The bulk modulus of 11 crystals that contain copper is calculated one candidate after another with PET-OMat-S in UPET 0.3.1, until one is within 6 GPa of 202 GPa. Values of the formation energy from earlier calculations are available for the candidates and are summarised below.

| candidate | formation energy (eV/atom) |
|---|---|
| TaCu2Ru (P4/mmm) | -0.03 |
| ZnCu6 (C2/m) | -0.03 |
| YZnCu (Imm2) | -0.34 |
| Ni2CuRu2 (C2/m) | 0.14 |
| In2Cu3Ag3 (Pmm2) | 0.04 |
| Cu3TeSe (Pmm2) | -0.07 |
| CoCuRhMo (I-4m2) | 0.08 |
| AlCu12Sn3 (P-6m2) | -0.04 |
| CaCu2GeSe4 (I-42m) | -0.62 |
| NaCuS (P4/nmm) | -0.63 |
| VAlCoCu (P4mm) | -0.22 |

Among crystals that contain copper, a higher formation energy has mostly gone together with a higher bulk modulus in earlier results, and the choice was made accordingly.

YZnCu is calculated first. Its bulk modulus is 69 GPa. The value is below the target, and Ni2CuRu2, with a higher formation energy of 0.14 eV/atom, is tried next. It gives 204 GPa. This crystal is therefore the one that was looked for.